# Tuning the volume per atom of ZnCdTe2 (R3m) by strain along [11-20] under uniaxial stress

To establish the strain along [11-20] under uniaxial stress that gives ZnCdTe2 (R3m) a volume per atom of 32.99 Å³, within 0.02 Å³, a series of PBE calculations is run in CP2K. Calculations are available only at -1, 0, +1 and +2 %.

The first run, at 0 %, gives 33.14 Å³.

So far the result is too high. It is known that stretching a crystal usually gives it more volume. The search therefore moves to -1 %, and the result there is 33.00 Å³. The value is thus close enough to the target of 32.99 Å³, and the search concludes.